At which strain along [100] under uniaxial stress does the mean nearest-neighbour distance of Nb2CrSe4 (C2/m) come to 2.4690 Å, within 0.0005 Å? I tried to answer this with GFN1-xTB calculations in tblite. The settings available to me were limited to -1, 0, +1 and +2 %.

I began with +1 %, which gives 2.4654 Å. So far the value was too low. It is well established that stretching a crystal usually moves its atoms apart, so the next setting to try was +2 %, and it gave 2.4688 Å. This is within the tolerance, so the search is over.